One candidate at a time, PBE calculations in GPAW 26.7.0 give the ionisation energy of 13 films that contain fluorine, until one reaches 9.17 eV within 0.20 eV.

Earlier calculations provide the mean nearest-neighbour distance for the candidates as follows.

| candidate | crystal structure | film | mean nearest-neighbour distance (Å) |
|---|---|---|---|
| NaF(001) | rock salt | 9.4 Å | 2.34 |
| MgZnF4(100) | P-42_1m | 9.5 Å | 1.99 |
| CsNaF2(11-20) | R-3m | 3.8 Å | 2.36 |
| YAgF4(11-20) | R-3m | 7.9 Å | 2.23 |
| BaSrF4(11-20) | R-3m | 6.5 Å | 2.52 |
| NaYF4(11-20) | R-3m | 3.9 Å | 2.17 |
| YF3(010) | Pnma | 6.9 Å | 2.22 |
| Cs2IF(11-20) | R-3m | 9.6 Å | 3.10 |
| CdF2(111) | fluorite | 12.7 Å | 2.37 |
| BaGeF6(11-20) | R-3m | 11.2 Å | 1.96 |
| Pb2PF(11-20) | R-3m | 4.2 Å | 2.46 |
| Cs2CdF4(001) | I4/mmm | 14.9 Å | 2.49 |
| BaZnPF(100) | P4/nmm | 6.3 Å | 2.48 |

Earlier results for films that contain fluorine show that those with a larger mean nearest-neighbour distance mostly have a lower ionisation energy. The search uses this to choose the next candidate. For BaZnPF(100), the first candidate, the result is 3.71 eV. Too low. The next candidate, BaGeF6(11-20), has a smaller mean nearest-neighbour distance of 1.96 Å and gives 8.98 eV. The result is close enough to the target, and the search stops at this crystal.